## Finding the thickness of a film with (001) faces that gives MgTa2O6 (P4_2/mnm) a chosen mean nearest-neighbour distance

We want the thickness of a film with (001) faces at which MgTa2O6 (P4_2/mnm) has a mean nearest-neighbour distance of 1.859 Å. A deviation of up to 0.004 Å is acceptable. The calculations use PET-MAD-S 1.6 in UPET. Runs are available only at 4.6, 9.3, 13.9 and 18.5 Å.

At 9.3 Å, the first run yields 1.883 Å. The value lies above the target. One point does not fix the direction. So we try 18.5 Å next, which gives 1.936 Å. We moved in the wrong direction. The next setting, 4.6 Å, lies on the other side. The result is 1.861 Å. This meets the target within the tolerance. The search took three runs.